### Target effective hole mass for BeCl2 (Ibam): search over biaxial strain in the (001) plane

This search targets an effective hole mass of 3.468 mₑ, within 0.020 mₑ, for BeCl2 (Ibam), varying the biaxial strain in the (001) plane. All runs use PBEsol+D3 in GPAW 26.7.0. Prior to these calculations, the structures were relaxed with r2SCAN+D3(BJ). Runs can be performed at 0, +1.2, +2.4 and +3.6 %, and at no other setting.

At 0 %, the first run yields 3.038 mₑ.

The first run used the extreme setting at one end of the available range, and its value was already too low. Only settings on one side of it could therefore raise the value, and the next run used +2.4 %, which gave 3.334 mₑ.

The linear estimate from the last two runs is about +3.5 %. The run is made at +3.6 %, the nearest available setting, and gives 3.472 mₑ.

This is within the tolerance, and the search was stopped after three runs.